Tuning the density of Sc2InN3 (I4/mmm) by biaxial strain in the (001) plane

Runs with PET-MAD-S 1.6 in UPET 0.3.1 search for the biaxial strain in the (001) plane that brings the density of Sc2InN3 (I4/mmm) to 5.81 g/cm³, within 0.01 g/cm³. Runs are possible only at -1.5, -1, -0.5 and 0 %.

The first run, at −1.5 %, gives 5.92 g/cm³. So far the result is too high, and stretching a crystal usually lowers its density. That points to −0.5 %, which gives 5.84 g/cm³. By a linear estimate, the target lies near −0.12 %. The next run uses the nearest setting, 0 %, and returns 5.81 g/cm³. Here the search ends, since the result is within the tolerance.